The aim is to find which of 14 crystals that contain indium has an entropy at 298 K of 29.82 J/(K·mol of atoms), to within 0.90 J/(K·mol of atoms). The entropy at 298 K is calculated for one candidate at a time with PET-OMAD-S in UPET. The volume per atom of each candidate, known from earlier calculations, is listed below.

| candidate | structure | volume per atom (Å³) |
|---|---|---|
| In2HgTe4 | I-4 | 34.331 |
| Al2InP3 | Imm2 | 21.941 |
| InB2N3 | P3m1 | 8.698 |
| GaIn3As3P | R3m | 26.180 |
| Na3Sc2InS6 | C2/m | 20.081 |
| AlIn3Sb4 | I-42m | 33.072 |
| GaInO3 | P6_3/mmc | 11.581 |
| Al3InSb4 | R3m | 30.395 |
| GaInN2 | P3m1 | 13.432 |
| Li2MgIn | Heusler | 18.294 |
| ScIn2N3 | P-3m1 | 12.089 |
| LuInCu2 | Heusler | 16.947 |
| ZnGaInSe4 | I-4 | 24.817 |
| GaInO2 | R-3m | 12.745 |

Earlier results for crystals that contain indium show that those with a larger volume per atom mostly have a higher entropy at 298 K, which guides the choice of candidate.

The first calculation, for Al3InSb4, gives an entropy at 298 K of 35.58 J/(K·mol of atoms).

This is too high, so a crystal with a smaller volume per atom is tried next: ZnGaInSe4, whose volume per atom is 24.817 Å³. It gives 38.14 J/(K·mol of atoms).

ZnGaInSe4 goes against the expected trend, moving the result away from the target. Other factors besides the volume per atom must matter. As the result is too high, the search moves to a smaller volume per atom, choosing Li2MgIn (18.294 Å³). This gives 29.89 J/(K·mol of atoms).

That matches the target of 29.82 J/(K·mol of atoms), and the search stops after three runs.